For K3Li3AsP (R3m), what biaxial strain in the (0001) plane gives a volume per atom of 27.4 Å³ within 0.1 Å³? Calculations with PET-MAD-S 1.6, done in UPET, will tell us. Keep in mind that the search is limited to the settings -0.8, 0, +0.8 and +1.6 %, because runs can only be carried out at these.

We begin at +0.8 % and obtain 27.7 Å³. The result so far is too high. Since stretching a crystal usually gives it more volume, the next setting should lie on the side that corrects this, so we ran -0.8 %, which gave 27.1 Å³. The last two runs define a straight line, and it meets the target at about 0.00 %. Since 0 % is the nearest setting we can use, we run there and find 27.4 Å³. The value is within the tolerance, which completes the search after three runs.